We ask at which strain along [0001] under uniaxial stress the volume per atom of ZrPtS4 (P3m1) reaches 20.37 Å³, within 0.03 Å³, and answer with PET-OMat-S+D3(BJ) calculations in UPET 0.3.1. Runs are available at -0.8, 0, +0.8 and +1.6 % and at no other setting.

The first run, at 0 %, gives 20.13 Å³. The value so far is too low. Since stretching a crystal usually gives it more volume, the search moves to +1.6 %, which gives 20.45 Å³. The target lies between the results at 0 % and +1.6 %, so we run at +0.8 %, between them. It gives 20.31 Å³. The search ends without a suitable setting. The target of 20.37 Å³ lies between the results for +0.8 % and +1.6 %, which are neighbours, but neither falls within the tolerance. The closest is +0.8 %, with 20.31 Å³, and a straight line between the two results reaches the target at about +1.14 %.